This search covers 13 crystals of space group Pmmm that contain chlorine. The target minimum direct gap is 3.7 eV, within 0.1 eV. Candidates are calculated one after the other with PBE in VASP. Earlier calculations give the volume per atom of each candidate. The table lists them.

| candidate | volume per atom (Å³) |
|---|---|
| Cs2Ba2I3Cl3 | 53.45 |
| CsCdI2Cl | 39.20 |
| Tl2SnPbICl5 | 38.47 |
| Cs2Sn2Br3Cl3 | 38.22 |
| CsPbICl2 | 42.58 |
| Cs2SnPbICl5 | 39.60 |
| CsGeI2Cl | 39.19 |
| K2SnPbICl5 | 38.73 |
| Cs2Sn2I3Cl3 | 43.13 |
| CsSnI2Cl | 44.01 |
| CsPbI2Cl | 45.73 |
| Rb2Sn2I3Cl3 | 42.36 |
| Cs2Pb2I3Cl3 | 45.31 |

Earlier data on crystals of space group Pmmm that contain chlorine: volume per atom and minimum direct gap mostly rise together. So a larger volume per atom points to a larger minimum direct gap. This guides the selection.

Cs2Sn2I3Cl3 is calculated first. The minimum direct gap is 0.3 eV. Below the target. Next candidate: Cs2Ba2I3Cl3, with a larger volume per atom of 53.45 Å³. Result: 3.8 eV. This crystal meets the target. The search is complete.